**Finding the biaxial strain in the (0001) plane that gives SiC (R3m) the wanted density**

I searched for the biaxial strain in the (0001) plane that gave SiC (R3m) a density of 3.301 g/cm³ within 0.009 g/cm³, calculating each setting with PBEsol in VASP. Only the settings -1.5, -0.75, 0, +0.75 and +1.5 % were available for runs, so I could not check anything in between.

At 0 %, the first result was 3.216 g/cm³. With the result too low, I used the fact that stretching a crystal usually lowers its density to pick the side of the next step. −1.5 % gave 3.304 g/cm³. Since that was close enough to 3.301 g/cm³, no further runs were needed. If one interpolates between the runs, 3.301 g/cm³ exactly would fall at about −1.449 %.